Mean nearest-neighbour distance among crystals of three elements

Out of 14 crystals of three elements, which one has a mean nearest-neighbour distance of 2.5683 Å (within 0.0300 Å)? To find out, we calculated the mean nearest-neighbour distance for the candidates one after the other, using AM05 in VASP 6.6.1.

The known mean atomic mass values of the candidates are these:

```
candidate  structure  mean atomic mass (u)
FeNi2Sn3        Cmmm                  88.2
ZnNiCu2       P4/mmm                  62.8
Ta3MoN4        P-6m2                  86.9
HfTi3O8         C2/m                  37.5
NbV5Sn2        P-4m2                  73.1
Bi2SeO2       I4/mmm                 105.8
Nb6GaPb         Pm-3                 104.3
Fe2Ni5Pt      P4/mmm                  75.0
BiSI            Pnma                 122.6
NbMoN2         P-3m1                  54.2
Ga2CdSe4         I-4                  81.1
ZnCdO2        P4/mmm                  52.4
Be4Se3O        P-43m                  36.1
Y2Sc3N5         R-3m                  38.3
```

To pick candidates, we used a trend from earlier results for crystals of three elements. There, a higher mean atomic mass mostly comes with a larger mean nearest-neighbour distance.

For Nb6GaPb, our first candidate, we get a mean nearest-neighbour distance of 2.6272 Å. Since this is too high, the next candidate should have a lower mean atomic mass. We chose FeNi2Sn3 (88.2 u) and got 2.5566 Å. So this is the crystal we were looking for.